Which biaxial strain in the (001) plane gives MgHgS2 (P-4m2) a minimum optical phonon frequency of 54.9 cm⁻¹, to within 0.4 cm⁻¹? We find out by calculating with PBEsol in VASP. Here the calculations cover -2, -1, 0, +1 and +2 % and no other settings.

The first run, at 0 %, gives 52.9 cm⁻¹. We're below the target, but with a single run we can't tell which direction helps. So we run at -2 % and get 47.4 cm⁻¹.

A straight line through the last two runs hits the target at about +0.7 %. The nearest setting we can use is +1 %, and it gives 54.6 cm⁻¹. We are within the tolerance now, so we can stop. In total it takes three runs.